# Finding the share of Ge replaced by Sn that gives SiGeP2 (single layer) a chosen band gap

At which share of Ge replaced by Sn does the band gap of SiGeP2 (single layer) reach 1.481 eV, within 0.020 eV? This section answers the question with PBEsol calculations in the unnamed code. The runs can only be made at the following settings: 0, 33.3, 66.7, 83.3 and 100 %.

A first calculation at 100 % yields 1.142 eV. The first run was made at an extreme setting, and the result was below the target. This leaves settings on one side only. We therefore try 83.3 % next and obtain 1.250 eV. A straight line through the last two runs reaches the target at about 48 %. The nearest available setting is 33.3 %, which gives 1.481 eV. With this result close enough to 1.481 eV, the search ends after three runs.